Which of 9 crystals of space group I4/mmm has a c-axis lattice thermal conductivity at 300 K of 2.73 W/(m K), within 0.40 W/(m K)? To find out, we calculate the c-axis lattice thermal conductivity at 300 K with PET-OMat-S in UPET 0.3.1 for one candidate after another.

The mean atomic mass of each candidate is already known and is listed below.

| candidate | mean atomic mass (u) |
|---|---|
| Li6SeS2 | 20.5 |
| Ca2ZnN2 | 34.7 |
| K6SeS2 | 42.0 |
| Na6SeS2 | 31.2 |
| MgZn2O3 | 33.8 |
| Li2CN2 | 10.8 |
| Al2GaN3 | 27.6 |
| Ba2SnO4 | 65.3 |
| Sc2InN3 | 41.1 |

In earlier results for crystals of space group I4/mmm, the c-axis lattice thermal conductivity at 300 K was mostly lower when the mean atomic mass was higher. The next candidate is chosen with this in mind.

1. We start with Ca2ZnN2. Its c-axis lattice thermal conductivity at 300 K is 10.52 W/(m K).
2. The value is too high, which points to a higher mean atomic mass. The next choice, Ba2SnO4 at 65.3 u, yields 2.69 W/(m K).

This crystal is the one the search was for. It took two runs to find it.